I looked for the strain along [100] under uniaxial stress that brings the density of states near the Fermi level of Zr2HfPdSi4 (Pm) to 0.450 states/eV per atom, within 0.005 states/eV per atom, using revTPSS in VASP and trying one setting after another. I should add that the structures used here had already been relaxed with r2SCAN. Bear in mind that the calculations can be set up at 0, +1.2, +2.4 and +3.6 % and at no other settings.

My starting point was +3.6 %, and the result there was 0.411 states/eV per atom. With the first run at the very end of the range and its value too low, there was just one direction left to go. +1.2 % came next and gave 0.502 states/eV per atom. On a straight line through the previous two points the target falls at about +2.6 %. Taking the nearest setting, +2.4 %, gave 0.452 states/eV per atom. Since this lies within the tolerance, the search was complete after three runs.